# Screening crystals that contain tin by mean nearest-neighbour distance

Using VASP 6.6.1 with PBEsol, we calculate the mean nearest-neighbour distance of 15 crystals that contain tin, one at a time, looking for a value of 2.7200 Å within 0.0300 Å.

The table below lists the mean atomic mass of each candidate, which is already known.

```json
[
  {"candidate": "Al3Ni4Sn", "structure": "Im-3m", "mean atomic mass (u)": 54},
  {"candidate": "Li2AgSn2", "structure": "I4_1/amd", "mean atomic mass (u)": 72},
  {"candidate": "Si11Sn", "structure": "P-4m2", "mean atomic mass (u)": 36},
  {"candidate": "ZnCuAgSnSe4", "structure": "I-4", "mean atomic mass (u)": 84},
  {"candidate": "Li2CdGe2Sn", "structure": "R3m", "mean atomic mass (u)": 65},
  {"candidate": "PbSnS2", "structure": "P4/nmm", "mean atomic mass (u)": 98},
  {"candidate": "MnGa2SnO6", "structure": "P-6m2", "mean atomic mass (u)": 41},
  {"candidate": "ZrSnSe2S2", "structure": "C2", "mean atomic mass (u)": 72},
  {"candidate": "LiCuSn", "structure": "P6_3/mmc", "mean atomic mass (u)": 63},
  {"candidate": "HfSn3O8", "structure": "Amm2", "mean atomic mass (u)": 55},
  {"candidate": "HfPtSn", "structure": "half-Heusler", "mean atomic mass (u)": 164},
  {"candidate": "Hg2GeSnAsP3", "structure": "P1", "mean atomic mass (u)": 95},
  {"candidate": "Si5Ge5SnC", "structure": "Pm", "mean atomic mass (u)": 53},
  {"candidate": "SrSi2Sn2", "structure": "P-3m1", "mean atomic mass (u)": 76},
  {"candidate": "NaSnS2", "structure": "Fd-3m", "mean atomic mass (u)": 51}
]
```

In earlier results for crystals that contain tin, crystals with a higher mean atomic mass have usually had a larger mean nearest-neighbour distance. The search makes use of this trend.

For Li2CdGe2Sn, the first candidate, the calculated mean nearest-neighbour distance is 2.6462 Å.

To bring the value up, we pick a crystal with a higher mean atomic mass: Li2AgSn2, at 72 u. This gives 2.7342 Å.

That is within the tolerance, so the search ends here after two runs.